The question here is which biaxial strain in the (001) plane sets the in-plane stress of TiSiO4 (Cmmm) to 8.174 GPa, within 1.000 GPa, and we answer it with r2SCAN calculations in VASP. Only the settings -2, -1, +1 and +2 % are open to calculation.

We start at −2 % and obtain −10.537 GPa.

The current result is too low. It is known that more stretching needs more tensile stress. The search accordingly steps to +1 %, where the value becomes 4.528 GPa.

A linear estimate from the last two runs places the target near +1.7 %. We run at +2 %, the closest setting available, and obtain 8.532 GPa.

The result meets the target within the tolerance, and the search stops after three runs.